Problem: find the pressure for which the minimum direct gap of Na4SiGeO6 (Cm) equals 4.09 eV within a tolerance of 0.03 eV. Calculations use PBE in Quantum ESPRESSO 7.5. Consider only 0, 3, 6 and 9 GPa, since runs at any other setting are not possible here.

Start with 0 GPa. The result is 3.55 eV. The first value is too low, and it was obtained at an end of the range. Only one direction is left. Setting 6 GPa gives 3.93 eV. A linear estimate based on the last two runs gives about 8.5 GPa. At 9 GPa, the nearest available setting, the result is 4.09 eV. Since this agrees with the target 4.09 eV within the tolerance, the search stops here.